This search goes through 10 crystals that contain carbon to find one with a density of 6.68 g/cm³ within 0.20 g/cm³. The calculations use PBEsol in GPAW 26.7.0, one crystal at a time. The mean atomic mass of each candidate is already known and is listed in the following table.

| candidate | structure | mean atomic mass (u) |
|---|---|---|
| CdSe3C | R-3c | 72.27 |
| Ti3Al3C5 | P6_3/mmc | 25.87 |
| ZrNbC2 | P3m1 | 52.04 |
| Ti3Ta3C4 | P3m1 | 73.45 |
| Si7SnC8 | Cm | 25.71 |
| CaCO | I4mm | 22.70 |
| TiNbCN | P3m1 | 41.70 |
| Y2SeC | R-3m | 67.20 |
| Hf3Ge2SnC2 | Pmm2 | 102.93 |
| Ti2W3CN4 | P3m1 | 71.53 |

In earlier results for crystals that contain carbon, crystals with a higher mean atomic mass were mostly found to have a higher density. This is taken into account when selecting the next candidate.

1. A first calculation, for Ti2W3CN4, yields 12.02 g/cm³.
2. Since the value is too high, the next candidate is CaCO, with a lower mean atomic mass of 22.70 u. Its result is 2.86 g/cm³.
3. Following a straight line through the last two results, the target should lie near a mean atomic mass of 43.06 u. The closest remaining candidate, TiNbCN at 41.70 u, gives 6.60 g/cm³.

It matches the target of 6.68 g/cm³ within the tolerance, and the search stops after three runs.